This search looks for the shear strain between [110] and [001] that brings the band gap of CeO2 (fluorite) to 1.79 eV, to within 0.01 eV, using PBE calculations in CP2K 2026.2. Calculations can be performed at 0, +1.5, +3 and +4.5 % only.

The search starts at 0 %, where the result is 1.85 eV. With the first run at an end of the range and its value too high, only one direction is left to explore. The workflow continues with +1.5 %: 1.82 eV. The last two runs define a straight line that meets the target at about +3.0 %. The nearest possible setting, +3 %, yields 1.79 eV. This is within the tolerance of the target, and the search ends after three runs.